## Finding the pressure at which NiCuRu (Imm2) reaches a chosen mean nearest-neighbour distance

For NiCuRu (Imm2), the question is what pressure gives a mean nearest-neighbour distance of 2.4960 Å, within 0.0010 Å. Runs at different settings were calculated in GPAW with PBEsol. It should be kept in mind that runs are possible only at 0, 2.5, 5, 7.5 and 10 GPa.

The search starts at 0 GPa, where the result is 2.5230 Å. At this stage the value is too high. Since pressure usually brings the atoms closer together, the search moved to 2.5 GPa, and the calculation there gave 2.5159 Å. A straight line through the last two runs reaches the target at about 9.5 GPa. The nearest setting available is 10 GPa, which gives 2.4964 Å. The result is within the tolerance, so the search is complete after three runs.